### A target Fermi velocity in crystals of space group I4/mmm

Out of 13 crystals of space group I4/mmm, we want the one with a Fermi velocity of 10.692 ×10⁵ m/s, give or take 0.400 ×10⁵ m/s. Each candidate gets its own r2SCAN+rVV10 run in the unnamed code.

We already know the volume per atom of each candidate from earlier calculations. Here they are.

\begin{tabular}{lr}
\hline
candidate & volume per atom (Å³) \\
\hline
Ni3Sn & 12.4 \\
Hf2Cd & 21.3 \\
CuPt3 & 14.3 \\
TiAl2Ir & 14.4 \\
TiAl2Co & 13.6 \\
InCuPd2 & 15.0 \\
InNi3 & 12.5 \\
NbSi2 & 14.6 \\
Si3Sn & 17.8 \\
CuPd3 & 14.0 \\
InNi2Cu & 12.7 \\
InAg3 & 18.0 \\
Ag3Sn & 18.5 \\
\hline
\end{tabular}

Earlier results on crystals of space group I4/mmm tell us something. Volumes per atom and Fermi velocities mostly rise together there. A larger volume per atom points to a higher Fermi velocity. That guides the search.

Start with Ni3Sn. It comes out at 4.176 ×10⁵ m/s.

That's below the target. We go for a larger volume per atom: Si3Sn, with 17.8 Å³. Result: 14.288 ×10⁵ m/s.

Put a straight line through the last two results. It puts the target at a volume per atom of about 15.9 Å³. Of those left, InCuPd2 comes closest, at 15.0 Å³. It gives 10.756 ×10⁵ m/s.

10.756 ×10⁵ m/s for InCuPd2. That's close enough to 10.692 ×10⁵ m/s, and we stop after three runs.